Protocol: the pressure needed for a target density of SiGe (zinc blende)

Using VASP with PBEsol, I determine at which pressure the density of SiGe (zinc blende) is 4.135 g/cm³, to within 0.010 g/cm³. The protocol allows runs at 0, 1.5, 3, 4.5 and 6 GPa and at no other settings.

The first run, at 0 GPa, gives 3.937 g/cm³.

The result so far is too low. Since pressure raises the density, I move to 3 GPa, which gives 4.074 g/cm³.

Drawing a straight line through the last two runs puts the target at roughly 4.3 GPa. I take 4.5 GPa, the nearest available, and get 4.137 g/cm³.

That meets the target of 4.135 g/cm³ within the tolerance, and the search ends after three runs.